The aim of this search is to identify, among 8 crystals that contain tin, one whose formation energy equals -0.5981 eV/atom to within 0.0300 eV/atom. Each candidate was calculated individually with the unnamed plane-wave code at the PBE+D3(BJ) level. Each candidate's mean nearest-neighbour distance is already known from earlier calculations, and the values are tabulated as follows.

\begin{tabular}{lrr}
\hline
candidate & structure & mean nearest-neighbour distance (Å) \\
\hline
VSnS4 & C2/m & 2.408 \\
HfSnSe2S2 & P3m1 & 2.610 \\
ZnCuSn2O4 & P4/nmm & 2.049 \\
TiPtSnSe6 & Cm & 2.548 \\
Sn3SeS5 & P3m1 & 2.603 \\
ReSnSeS3 & P3m1 & 2.520 \\
TaMo2SnSe4S4 & P3m1 & 2.514 \\
Sn2Se3S & P-3m1 & 2.764 \\
\hline
\end{tabular}

Previous results for crystals that contain tin show a general tendency for the formation energy to be higher when the mean nearest-neighbour distance is larger, and candidates were chosen with this in mind. For TaMo2SnSe4S4, taken first, the result is -0.6440 eV/atom. The result is under the target, so we moved to TiPtSnSe6, a crystal with a larger mean nearest-neighbour distance (2.548 Å). Its value is -0.5881 eV/atom. This crystal is therefore the one sought, and the search ends here.